## Adjusting the pressure to set the density of Ga3InO6 (Cm)

At which pressure does the density of Ga3InO6 (Cm) reach 6.073 g/cm³, within 0.020 g/cm³? We answer this with SevenNet-l3i5 calculations in SevenNet 0.13.0. We can run calculations at 0, 2.5, 5 and 7.5 GPa, and at no other settings.

The search begins at 0 GPa, with a result of 5.865 g/cm³.

So far the value is too low. Since pressure raises the density, the next run moves to the side that this points to, with 5 GPa, and gives 6.070 g/cm³. The result falls within the tolerance, which completes the search in two runs.